Screening crystals of space group I-4m2 for a target volume per atom

The target is a volume per atom of 13.876 Å³, within 0.500 Å³, among 10 crystals of space group I-4m2. The volume per atom is obtained for one candidate at a time from PBEsol calculations in VASP.

Prior to the search, the mean atomic mass of each candidate is known. These values are given below.

```
candidate  mean atomic mass (u)
Ge3Pb5C2                    128
GeSn3C2                      75
TiNiRuSi2                    53
InPbBiTe4                   149
Sc2GeS4                      42
Y2ScInN4                     49
In2H2C                       49
GaGe                         71
YTaGe2O8                     45
MgZn2Se3                     65
```

Within crystals of space group I-4m2, earlier results show a larger volume per atom mostly accompanying a higher mean atomic mass, which guides the selection.

1. A first calculation for Y2ScInN4 yields 13.166 Å³.
2. As the value falls short of the target, the next candidate is chosen with a higher mean atomic mass. This is TiNiRuSi2 (53 u), which yields 13.700 Å³.

The result matches the target of 13.876 Å³, so this is the crystal that was looked for.